This section determines the biaxial strain in the (001) plane at which the band gap of ScGaSiGeO7 (P1) equals 3.956 eV to within 0.002 eV, using PBEsol calculations in VASP. Only the settings -3, -2, -1 and 0 % are accessible to the calculations.

Starting at 0 %, the calculation returns 3.839 eV. The search began at an extreme of the available settings. The value obtained there was too low, which leaves only settings on one side. Of these, -1 % is taken next and gives 3.913 eV. The straight line through the two most recent results meets the target at roughly -1.6 %. At -2 %, the nearest setting that can be used, the calculation gives 3.949 eV. The last step was in the correct direction but too small. A further step to -3 % yields 3.961 eV. No available setting meets the tolerance. The neighbouring settings -3 % and -2 % bracket the target of 3.956 eV, and of these -3 % comes closest, with 3.961 eV. Interpolating linearly between them gives an estimate of about -2.6 %.